Using PW91 in SIESTA 5.4.2, we searched for the pressure giving a density of states near the Fermi level of 1.952 states/eV per atom for Sc (hcp), to within 0.006 states/eV per atom. The available runs covered 0, 1.5, 3 and 4.5 GPa and no other settings.

Starting at 3 GPa, we obtained 1.906 states/eV per atom. Too low, with no direction known from one run: the next run was at 4.5 GPa and gave 1.873 states/eV per atom. From a straight line through the last two points, the target lay at about 0.9 GPa. The run at 1.5 GPa, the nearest setting, gave 1.949 states/eV per atom. That result lay close enough to the target of 1.952 states/eV per atom, so no further runs were made.